### Target volume per atom within crystals of space group P1

The question is which of 13 crystals of space group P1 reaches a volume per atom of 7.0 Å³, within 1.0 Å³. Candidates are calculated one after another using PBE in VASP.

The table gives the mean atomic mass of each candidate, known in advance.

| candidate | mean atomic mass (u) |
|---|---|
| In3P2 | 81.28 |
| PrYSe3 | 93.35 |
| Cu5Rh8RuOs2 | 101.41 |
| Sb2TeO2 | 80.62 |
| MoH3 | 24.74 |
| PbBiCl5 | 84.78 |
| K3HF4 | 24.29 |
| CaRu2O4 | 43.74 |
| Si2Sn | 58.29 |
| TiH4 | 10.38 |
| GaInBN3 | 39.56 |
| Cu3AgPd4Pt2Ir2 | 124.90 |
| TiAl3Ni2 | 41.03 |

Earlier results for crystals of space group P1 show that those with a higher mean atomic mass mostly have a larger volume per atom. This guides the choice.

First candidate: Sb2TeO2, with a volume per atom of 20.7 Å³. That is too high, so the next candidate should have a lower mean atomic mass: MoH3, with 24.74 u, which gives 6.9 Å³. That matches the target of 7.0 Å³ within the tolerance. Search done after two runs.